### Which of the crystals of space group Pmmm meets the density of states near the Fermi level requirement

We search 8 crystals of space group Pmmm for a density of states near the Fermi level of 0.206 states/eV per atom within 0.010 states/eV per atom, running PBE in Quantum ESPRESSO 7.5 on one candidate after another. The structures are relaxed with PBEsol first and then used as they are.

The table below lists the known mean atomic mass of each candidate.

| candidate | mean atomic mass (u) |
|---|---|
| ZnPbB4 | 52.64 |
| AlCuAg | 66.13 |
| Al4NiCu2Ag | 50.20 |
| Pb3Sb | 185.84 |
| ZnGeB4 | 30.21 |
| Al7Cu | 31.55 |
| TiAlCoIr | 81.50 |
| Ta2AlGa | 114.65 |

Earlier results show a trend within crystals of space group Pmmm. A higher mean atomic mass mostly comes with a higher density of states near the Fermi level, which points to the next candidate.

1. First, Al4NiCu2Ag yields 0.224 states/eV per atom.
2. The result exceeds the target. We move to a lower mean atomic mass and take Al7Cu (31.55 u), which yields 0.392 states/eV per atom.
3. The result for Al7Cu moves away from the target, against the rule of thumb, so mean atomic mass is not the only factor. The search continues. To bring the value down, we pick a crystal with a lower mean atomic mass, ZnGeB4 at 30.21 u. It gives 0.209 states/eV per atom.

This crystal satisfies the target of 0.206 states/eV per atom within the tolerance, and the search closes after three runs.